I looked for the thickness of a film with (111) faces that brings the density of states near the Fermi level of Ru2P (antifluorite) to 1.26 states/eV per atom, within 0.01 states/eV per atom, using PBEsol in FLEUR and trying one setting after another. The crystal structures themselves had been relaxed beforehand with r2SCAN. Bear in mind that the calculations can be set up at 6.3, 9.5, 12.7 and 15.8 Å and at no other settings.

At 6.3 Å, the first calculation came out at 1.46 states/eV per atom. Because the run at the end of the range already gave too high a value, the remaining candidates all lay on one side of it. Of those, 9.5 Å was next, and it gave 1.37 states/eV per atom. The change was in the right direction, only too small, so I moved further to 12.7 Å. That gave 1.30 states/eV per atom. Going on in the same direction, to 15.8 Å, seemed the natural next step, since the last one had not gone far enough. The result there was 1.26 states/eV per atom. Since this lies within the tolerance, the search was complete after four runs.